This run series determines the pressure at which the mean nearest-neighbour distance of PtS (P4_2/mmc) reaches 2.299 Å, within 0.002 Å. Each run is a PBE calculation in VASP. The available settings are limited to 0, 2.5, 5, 7.5 and 10 GPa.

The search starts at 0 GPa. The result is 2.333 Å. The value so far is too high. Since pressure usually brings the atoms closer together, the next setting is taken from the side this points to. That setting is 2.5 GPa. It gives 2.320 Å.

A linear estimate from the last two runs puts the target near 6.5 GPa. The closest setting that can be used is 7.5 GPa. It gives 2.298 Å. The target of 2.299 Å is reached within the tolerance. The search stops after three runs.